# Selection of crystals that contain germanium by minimum direct gap

Among 12 crystals that contain germanium, one is sought whose minimum direct gap equals 3.37 eV, to within 0.10 eV. Candidates are calculated one after another with r2SCAN, using VASP. Previous calculations have established the formation energy of each candidate, and these values are summarized in the table.

| candidate | formation energy (eV/atom) |
|---|---|
| Zr3Ge3N8 (C2) | -0.87 |
| ZrSi2GeO8 (P-1) | -2.74 |
| Ge3TeSeS (P3m1) | -0.10 |
| LiAlGe (half-Heusler) | -0.37 |
| Y4HfGe3O14 (R-3m) | -3.16 |
| Ge6Te3Se2S (C2/m) | -0.05 |
| TiPtGe (half-Heusler) | -0.98 |
| GeSnO4 (Pnc2) | -1.82 |
| ZrHfGe2O6 (Amm2) | -2.57 |
| Sc2ZnGeO6 (P-6m2) | -2.68 |
| Ge5SnN8 (R-3m) | -0.02 |
| GeSnO4 (P2_1/c) | -1.85 |

Earlier results for crystals that contain germanium show that those with a higher formation energy mostly have a smaller minimum direct gap, and this tendency guides the choice of candidates. The first calculation concerns Ge5SnN8 and yields a minimum direct gap of 1.76 eV. The value lies below the target. The next candidate is therefore GeSnO4 (Pnc2), with a lower formation energy of -1.82 eV/atom, and its calculation yields 2.17 eV. Because this value is below the target, the next calculation concerns Y4HfGe3O14, whose formation energy is lower, at -3.16 eV/atom. It returns 4.39 eV. A linear estimate from the last two results puts the target near a formation energy of -2.54 eV/atom. Of the candidates still available, ZrHfGe2O6, at -2.57 eV/atom, is closest, and its calculation yields 3.38 eV. The value lies within the tolerance of the target, and the crystal sought has been identified after four runs.